Question: at which biaxial strain in the (001) plane does the Fermi velocity of ScS (rock salt) reach 7.327 ×10⁵ m/s, within 0.020 ×10⁵ m/s? Calculations with PBEsol in VASP answer it. The accessible settings are limited to -1, 0, +1 and +2 %.

The first run, at +2 %, gives 7.149 ×10⁵ m/s.

The value from the first run, taken at an end of the range, is too low. This leaves the settings on one side only, and +1 % comes next, giving 7.328 ×10⁵ m/s.

This lies within the tolerance of the target, so no further run is needed. Total: two runs.

By interpolation, the setting for exactly 7.327 ×10⁵ m/s is about +1.01 %.